The 9 candidates are films that contain arsenic, and the aim is an ionisation energy of 5.137 eV within 0.030 eV. Calculations use PBEsol in Quantum ESPRESSO, one candidate per run. The crystal structures had been relaxed with a different method, PBE, before these calculations. Known band gap of the candidates, from previous calculations:

\begin{tabular}{lrrr}
\hline
candidate & crystal structure & film & band gap (eV) \\
\hline
AlBAs2(11-20) & – & 9 Å, As at the surface & 0.4 \\
Ga3Sb2As(110) & – & 13 Å, As at the surface & 0.4 \\
MgSiAs2(010) & Pna2\_1 & 12.6 Å & 1.3 \\
Al5B5As8P2(11-20) & – & 9 Å, P at the surface & 0.3 \\
B2AsN(010) & Cm & 8.4 Å & 0.8 \\
AlGaAsN(11-20) & P3m1 & 5.4 Å & 0.4 \\
Al2BAs3(11-20) & P3m1 & 7.7 Å & 0.8 \\
CaZn2As2(10-11) & P-3m1 & 9.7 Å & 0.7 \\
Al2AsP(11-20) & R3m & 9.9 Å & 0.8 \\
\hline
\end{tabular}

Among films that contain arsenic, a larger band gap has mostly gone with a higher ionisation energy in earlier results. The choice is guided by this.

A first calculation, for Al5B5As8P2(11-20), gives 5.000 eV. The result is too low, so a crystal with a larger band gap is taken next: AlBAs2(11-20), with 0.4 eV. It gives 4.955 eV. Contrary to the rule of thumb, the value for AlBAs2(11-20) lies further from the target. Evidently more than the band gap matters. The search proceeds. To bring the result up, CaZn2As2(10-11) is calculated next, with a larger band gap of 0.7 eV. It gives 4.689 eV. For CaZn2As2(10-11), the result went the wrong way, contrary to expectation from the band gap. Other factors evidently play a part. The search is continued. To bring the result up, B2AsN(010) is calculated next, with a larger band gap of 0.8 eV. It gives 5.134 eV. The search is complete after four runs: B2AsN(010) gives 5.134 eV.